This study identifies, by calculation, the strain along [100] under uniaxial stress required for the transverse strain of FeNiPt2 (P4/mmm) to equal -0.25 % within 0.04 %. All runs use PBEsol as implemented in VASP. Runs are available exclusively at -1, -0.5, +0.5 and +1 %, and no intermediate settings were examined.

The search begins at -0.5 %, where the value is 0.19 %.

The result to date is too high. It is established that a crystal that is stretched in one direction usually shrinks across it, so the search continues with +0.5 %, for which a value of -0.18 % is obtained.

The direction of the last step was correct but its size too small. Continuing to +1 % gives -0.36 %.

Neither of the neighbouring settings +0.5 % and +1 % reproduces -0.25 % within the tolerance, although their results lie on either side of it. The closest value, -0.18 %, is that of +0.5 %. A linear estimate between the two places the target at about +0.69 %.